Strain along [11-20] under uniaxial stress as a means to set the density of NbWC (P3m1)

This search seeks the strain along [11-20] under uniaxial stress at which the density of NbWC (P3m1) equals 12.14 g/cm³ within 0.01 g/cm³, computed with vdW-DF-C09 in SIESTA 5.4.2. Calculations are available only at -1, -0.5, 0, +0.5 and +1 %.

The run at 0 % returns 12.20 g/cm³. The current value is too high, and stretching a crystal usually lowers its density. The search therefore moves to +1 %, with 12.14 g/cm³. This meets the target of 12.14 g/cm³ within tolerance, ending the search after two runs.